## A computational search of crystals of space group Cm that contain carbon for a specified formation energy

The formation energy is to be calculated, candidate by candidate, for 11 crystals of space group Cm that contain carbon until one matches 0.2085 eV/atom within 0.0500 eV/atom. All runs use MACE-MPA-0 in MACE 0.3.16.

The table lists the volume per atom for every candidate, taken from previous calculations.

| candidate | volume per atom (Å³) |
|---|---|
| Ge4Sn3C3 | 18.601 |
| TaNb4VC2N4 | 10.834 |
| Si3Ge2Sn3C4 | 16.732 |
| Zr2Hf4CN5 | 11.935 |
| Si5GeSnC3 | 14.707 |
| Si7C | 17.737 |
| Ta3Nb4VC6N2 | 11.312 |
| Sn7C | 30.259 |
| Hf2Ta3NbC6 | 11.628 |
| Ta3Nb4VC5N3 | 11.207 |
| Si2GeSnC | 18.433 |

The choice of the next candidate follows a trend seen in earlier results for crystals of space group Cm that contain carbon: a larger volume per atom mostly accompanies a higher formation energy. The search begins with Si2GeSnC. Its calculated formation energy is 0.2975 eV/atom. Too high: the next candidate needs a smaller volume per atom. Si7C, at 17.737 Å³, yields 0.1887 eV/atom. No further candidates need to be examined, since this crystal meets the tolerance.